### Finding the share of Sn replaced by Pb at which SiGe2Sn (Cm) reaches a chosen density

For SiGe2Sn (Cm), the question is what share of Sn replaced by Pb gives a density of 6.2 g/cm³, within 0.1 g/cm³. Runs at different settings were calculated in UPET 0.3.1 with PET-OMAD-S. Calculations can only be carried out at the following settings: 0, 33.3, 66.7 and 100 %.

At 0 %, the first calculation gives 4.9 g/cm³. Since the first result was too low and it came from the setting at the very end of the range, the search had to move in the only direction left. This led to 66.7 %, which gave 5.7 g/cm³. This moved in the right direction, but not by enough. A run further on, at 100 %, gives 6.1 g/cm³. This result is close enough to the target of 6.2 g/cm³, and the search stops after three runs.